# Which strain along [100] under uniaxial stress sets the volume per atom of BaI2 (Pnma) to a given value

Target: volume per atom of BaI2 (Pnma) equal to 44.671 Å³ within 0.020 Å³, varying strain along [100] under uniaxial stress. Method PET-OMat-S, code UPET 0.3.1. Only 0, +0.75, +1.5 and +2.25 % can be run, and nothing in between.

A first run at 0 % yields 44.361 Å³. The value so far is too low. Since stretching a crystal usually gives it more volume, the next setting to try is +1.5 %, which gives 44.561 Å³. A straight line through the last two runs hits the target at about +2.32 %. The nearest available setting is +2.25 %, which gives 44.663 Å³. That is close enough to 44.671 Å³ to be within the tolerance, so no further runs are needed.